Here I determine, with PBE+D3(BJ) calculations in VASP 6.6.1, the strain along [010] under uniaxial stress at which TiS3 (P2_1/m) has a volume per atom of 18.079 Å³ within 0.020 Å³. Only the settings 0, +1.5, +3 and +4.5 % can be calculated here.

At 0 %, the first result is 17.768 Å³. The last result was too low. Since stretching a crystal usually gives it more volume, the target lies toward +1.5 %, and that run gave 17.925 Å³. A linear estimate from the last two runs puts the target near +3.0 %, so I run at +3 %, the closest available setting. It gives 18.078 Å³. With this, the search is done. The result is within the tolerance, and it took three runs.